Finding the share of O replaced by Se that sets the reflectance at 589 nm of MgO (rock salt)

Question: at which share of O replaced by Se does the reflectance at 589 nm of MgO (rock salt) reach 10.40 %, within 1.00 %? We answer this with PBEsol calculations in VASP 6.6.1. The list of possible settings is fixed: 0, 25, 75 and 100 %. Runs at other settings are not possible.

The search begins at 0 %, with a result of 8.31 %. Run one sat at the edge of the available settings. The value it gave was too low. So the search can only move one way from here. Next up is 75 %, which gives 21.55 %.

The target lies between the results at 0 % and 75 %. So the next run is at 25 %, between them. It gives 13.79 %. None of the available settings hits the target of 10.40 %. It sits between the results for the adjacent settings 0 % and 25 %. Both are outside the tolerance. Of the two, 0 % is closer, with 8.31 %. Linear interpolation reaches the target at about 10 %.

Below is a record of each run. The first row is the first run made.

| share replaced (%) | reflectance at 589 nm (%) |
|---|---|
| 0 | 8.31 |
| 75 | 21.55 |
| 25 | 13.79 |